The question addressed here is which of 11 crystals that contain zirconium has a minimum direct gap of 4.4 eV, within 0.1 eV. The minimum direct gap is calculated for one candidate at a time with PBEsol in GPAW 26.7.0.

For each candidate the formation energy is known from prior calculations, as set out below.

```
candidate,structure,formation energy (eV/atom)
ZrZn2SiO6,R3,-2.3808
Mg3Zr2O7,Cmc2_1,-3.0444
BaZrHfSnO6,I-4,-2.9227
Zr3TiO8,I-42m,-3.4187
ZrSnPb2O6,Pm,-2.0089
BaZr2SnO6,P4/mmm,-2.8844
ZrHfTiSiSe8,I-4,-0.8694
Zr2HfTiO8,I-4,-3.4162
ZrHfTi2O8,P422,-3.3029
ZrCu2WO6,R-3,-1.9404
BaZrO3,cubic perovskite,-3.3821
```

For crystals that contain zirconium, the minimum direct gap has been found in most cases to decrease as the formation energy increases, which informs the selection of the next candidate.

The first calculation concerns ZrSnPb2O6 and yields a minimum direct gap of 2.6 eV. Since the value falls short of the target, the search turns to a crystal with a lower formation energy, namely Mg3Zr2O7 (-3.0444 eV/atom). The result is 4.4 eV. With this value the search is complete, as this crystal meets the requirement.